Candidates: 10 crystals of space group P31m. Wanted: a longitudinal speed of sound of 7.2 km/s, tolerance 0.1 km/s. The longitudinal speed of sound is computed candidate by candidate with r2SCAN in the unnamed plane-wave code.

The mean atomic mass is already known for every candidate:

| candidate | mean atomic mass (u) |
|---|---|
| In6AsN5 | 69 |
| Al3Ga2InAs6 | 65 |
| Si2SnC | 47 |
| Ga6PN5 | 43 |
| ZnCd5SeS5 | 72 |
| AlGa2In3N6 | 50 |
| In5BN6 | 56 |
| AlGa2In3As6 | 80 |
| GaIn5As6 | 91 |
| Si6GeSn5 | 70 |

Among crystals of space group P31m, a higher mean atomic mass mostly goes with a lower longitudinal speed of sound. This is known from earlier results. The search uses it to pick candidates.

The search starts with GaIn5As6, which gives 4.3 km/s.

The value is too low, so the search moves to a lower mean atomic mass. AlGa2In3N6 has 50 u, and its result is 6.5 km/s.

Too low. So the next pick has a lower mean atomic mass. Ga6PN5, with 43 u, gives 7.2 km/s.

The target was 7.2 km/s. This crystal meets it. No further candidates are needed.